Calculations with PBE in GPAW were used to find which of 12 films that contain cobalt has a net spin moment per atom of 0.38 μB, within 0.07 μB. We calculated one candidate at a time.

The table below lists the density of states near the Fermi level of each candidate, taken from earlier calculations.

```json
[
  {"candidate": "HfCo(110)", "crystal structure": "CsCl type", "film": "6.7 Å", "DOS within 0.2 eV of the Fermi level (states/eV per atom)": 0.7},
  {"candidate": "Fe2CoCu(110)", "crystal structure": "Pmmm", "film": "6.2 Å", "DOS within 0.2 eV of the Fermi level (states/eV per atom)": 1.2},
  {"candidate": "Al2CoPtRu2(110)", "crystal structure": "P4mm", "film": "4.1 Å", "DOS within 0.2 eV of the Fermi level (states/eV per atom)": 1.1},
  {"candidate": "VCo2Si(110)", "crystal structure": "Heusler", "film": "8.0 Å", "DOS within 0.2 eV of the Fermi level (states/eV per atom)": 0.7},
  {"candidate": "Fe2CoAg(110)", "crystal structure": "Pmmm", "film": "4.3 Å", "DOS within 0.2 eV of the Fermi level (states/eV per atom)": 1.1},
  {"candidate": "Al3CoCuRu(010)", "crystal structure": "Amm2", "film": "4.1 Å", "DOS within 0.2 eV of the Fermi level (states/eV per atom)": 0.8},
  {"candidate": "AlCo(11-20)", "crystal structure": "R-3m", "film": "8.1 Å", "DOS within 0.2 eV of the Fermi level (states/eV per atom)": 0.9},
  {"candidate": "Co2Ir4P3(111)", "crystal structure": "–", "film": "10 Å, Co at the surface", "DOS within 0.2 eV of the Fermi level (states/eV per atom)": 0.8},
  {"candidate": "TiCo(110)", "crystal structure": "CsCl type", "film": "10.5 Å", "DOS within 0.2 eV of the Fermi level (states/eV per atom)": 0.8},
  {"candidate": "Fe2CoNi(001)", "crystal structure": "Cmcm", "film": "4.1 Å", "DOS within 0.2 eV of the Fermi level (states/eV per atom)": 0.9},
  {"candidate": "CoNiCu(110)", "crystal structure": "I4mm", "film": "7.1 Å", "DOS within 0.2 eV of the Fermi level (states/eV per atom)": 1.1},
  {"candidate": "ZnCo(10-10)", "crystal structure": "NiAs type", "film": "4.5 Å", "DOS within 0.2 eV of the Fermi level (states/eV per atom)": 0.9}
]
```

For films that contain cobalt, earlier results indicate that the net spin moment per atom is mostly larger where the density of states near the Fermi level is higher. The choice of candidates follows this trend.

1. We started with VCo2Si(110), which gave 0.27 μB.
2. With the result below the target, we turned to Al3CoCuRu(010), whose density of states near the Fermi level of 0.8 states/eV per atom is higher. It yielded 0.06 μB.
3. Contrary to the rule of thumb, Al3CoCuRu(010) moved the result away from the target. Factors other than the density of states near the Fermi level must also play a part. To raise the result, the next candidate needed a higher density of states near the Fermi level. AlCo(11-20), with 0.9 states/eV per atom, gave 0.37 μB.

It is therefore the crystal that was looked for. The search required three runs.